Using PBE in VASP, I searched for the biaxial strain in the (0001) plane at which the calculated mean nearest-neighbour distance of TaNbVN3 (P3m1) equals 2.208 Å to within 0.002 Å. Calculations can be carried out only at the following settings: 0, +1.2, +2.4 and +3.6 %.

My first run used +1.2 % and gave a value of 2.182 Å. The value obtained so far was too low. Since stretching a crystal usually moves its atoms apart, I chose +2.4 % as the next setting, which gave 2.195 Å. The last two runs, joined by a straight line, point to about +3.6 %. At +3.6 %, the closest available setting, I obtained 2.209 Å. This lies within the tolerance around the target of 2.208 Å, so I ended the search after three runs.